### Matching a target Fermi velocity within crystals of space group Cmmm that contain silver

Using PBEsol in VASP, we compute the Fermi velocity of 11 crystals of space group Cmmm that contain silver one by one until a candidate reaches 5.527 ×10⁵ m/s within 0.300 ×10⁵ m/s.

For each candidate, the mean nearest-neighbour distance is known from earlier calculations, as the following table shows.

```
candidate,mean nearest-neighbour distance (Å)
Nb3Ag,2.76
AgAu3,2.88
AgRu3,2.70
Ni3Ag,2.56
AgSn3,3.18
AgRh,2.70
AgMo3,2.69
FeAg,2.61
AgIr3,2.71
Ag3Pt,2.76
Ga3Ag,2.87
```

Earlier results for crystals of space group Cmmm that contain silver show that those with a larger mean nearest-neighbour distance mostly have a higher Fermi velocity, and this guides the choice of candidates.

For AgAu3, the first candidate, the calculation gives 11.630 ×10⁵ m/s. The value exceeds the target. We therefore choose FeAg, whose mean nearest-neighbour distance is smaller at 2.61 Å, and obtain 3.785 ×10⁵ m/s. From a straight line through the two most recent results, the target corresponds to a mean nearest-neighbour distance of about 2.67 Å. The closest remaining crystal is AgMo3 (2.69 Å), with a result of 5.900 ×10⁵ m/s. After three runs, we close the search without a suitable crystal. To meet the target of 5.527 ×10⁵ m/s, the crystal needs a mean nearest-neighbour distance between 2.61 Å and 2.69 Å according to the data and the search rule. No remaining candidate falls in this interval, and AgMo3 comes closest at 5.900 ×10⁵ m/s.